Goal: find which of 10 crystals that contain indium has a density of states near the Fermi level of 0.31 states/eV per atom, within 0.01 states/eV per atom. We calculate the density of states near the Fermi level one candidate at a time with WC in SIESTA 5.4.2. Below is the mean nearest-neighbour distance per candidate, as found in earlier calculations.

| candidate | mean nearest-neighbour distance (Å) |
|---|---|
| Lu2In3Sn3 (Pmm2) | 3.185 |
| InCd2Pd (F-43m) | 2.893 |
| Ga2InBiAs2 (P3m1) | 2.586 |
| InNi2CuSb (P3m1) | 2.527 |
| Ca3In (Fm-3m) | 3.428 |
| InBi (NiAs type) | 3.143 |
| InAuSn2 (P-3m1) | 2.880 |
| In2Au3Bi (C2/m) | 2.920 |
| In3Ni2Pd (Cmmm) | 2.659 |
| Ti2InC (P6_3/mmc) | 2.339 |

For crystals that contain indium, past results show mean nearest-neighbour distance and density of states near the Fermi level mostly rising together: a larger mean nearest-neighbour distance, a higher density of states near the Fermi level. That steers the search.

Run 1 is In2Au3Bi, and the density of states near the Fermi level comes out as 0.37 states/eV per atom. The last result is above the target, so the search moves to a smaller mean nearest-neighbour distance. InAuSn2, with 2.880 Å, gives 0.36 states/eV per atom. Too high, so we chose In3Ni2Pd, with a smaller mean nearest-neighbour distance of 2.659 Å. It gives 0.50 states/eV per atom. Not what the rule of thumb predicted: In3Ni2Pd is further off. Mean nearest-neighbour distance isn't everything here. On to the next. Since the value exceeds the target, the next candidate is InNi2CuSb, whose mean nearest-neighbour distance is smaller at 2.527 Å. Its result is 0.37 states/eV per atom. Since the value exceeds the target, the next candidate is Ti2InC, whose mean nearest-neighbour distance is smaller at 2.339 Å. Its result is 0.31 states/eV per atom. This is the crystal we were looking for, found after five runs.